Here are 13 crystals of three elements. We want one whose mean nearest-neighbour distance comes to 2.9665 Å, within 0.0400 Å. Candidates are calculated one after another with PET-MAD-S 1.6 in UPET 0.3.1. Before any calculation, the mean atomic mass of every candidate is at hand:

```
candidate         structure  mean atomic mass (u)
Cu3I2Br                  Cc                  87.4
CdAg2Sn             Heusler                 111.7
Cu4Br3Cl              Pm-3m                  66.2
YSc2As3              P4/mmm                  67.3
HfTiO4                P-4m2                  48.4
In6BiSb               P-6m2                 127.5
ZnCd3Se4                 Cm                  89.8
ScAl2N3                  Cm                  23.5
CdZnS2               P6_3mc                  60.5
ZnCdTe2                Pmm2                 108.2
NaMgF3     cubic perovskite                  20.9
Y4Te2Se                R-3m                  98.5
CdSn3S4               Pm-3m                  74.6
```

For crystals of three elements, the mean atomic mass and the mean nearest-neighbour distance tend to rise together. Earlier results show that a higher mean atomic mass mostly means a larger mean nearest-neighbour distance. The search follows that hint.

1. The first candidate is HfTiO4. Its mean nearest-neighbour distance comes out at 1.9725 Å.
2. The result falls short. We turn to a crystal with a higher mean atomic mass: In6BiSb, at 127.5 u. Its result is 3.1236 Å.
3. The last two results define a straight line. It reaches the target at a mean atomic mass of roughly 116.7 u. CdAg2Sn, at 111.7 u, is the nearest candidate left, and it gives 2.9684 Å.

It lies within the tolerance, so this is the crystal that was sought. The search took three runs.